Which of 12 crystals that contain copper has an effective hole mass of 0.466 mₑ, to within 0.050 mₑ? To answer this, candidates are calculated one after another with HSE06 in the unnamed plane-wave code. The candidates and their band gap, as known from earlier calculations, are given in the table below.

```
candidate,band gap (eV)
CaCu2Te2 (P-3m1),1.93
CaCu2S2 (P-3m1),2.38
ScAlCu2SeS3 (P1),2.72
ZnCu2GeTe2Se2 (P1),0.99
Cu2SeC2SN2 (Pm),3.27
ZrZnCu2Se4 (I-4),1.86
YCuSeO (P4/nmm),2.39
TlCu2BSe4 (I-4),1.02
CaCu2Se2 (P-3m1),1.83
ScCuSe2 (I-42d),2.16
Al2Cu2Te3S (C2),2.10
ZnCu2GeSe4 (I-4),1.15
```

Since earlier results for crystals that contain copper show a larger effective hole mass mostly where the band gap is larger, the candidates are chosen with this in view.

1. The first calculation, for Cu2SeC2SN2, gives 0.606 mₑ.
2. As the result exceeds the target, the next candidate should have a smaller band gap. ScAlCu2SeS3, at 2.72 eV, is chosen and yields 1.376 mₑ.
3. With ScAlCu2SeS3, the result moves in the opposite direction to that suggested by the rule of thumb. The band gap is clearly not all that counts, and the search continues with the remaining candidates. As the result exceeds the target, the next candidate should have a smaller band gap. ZnCu2GeSe4, at 1.15 eV, is chosen and yields 0.276 mₑ.
4. This is too low, so a crystal with a larger band gap is taken next. The choice is CaCu2Se2, with a band gap of 1.83 eV, and it gives 0.331 mₑ.
5. Since the result is too low, the search moves to a larger band gap. The candidate Al2Cu2Te3S, whose band gap is 2.10 eV, gives 0.345 mₑ.
6. As the result falls short of the target, the next candidate should have a larger band gap. CaCu2S2, at 2.38 eV, is chosen and yields 0.461 mₑ.

CaCu2S2 meets the target with 0.461 mₑ, after six runs.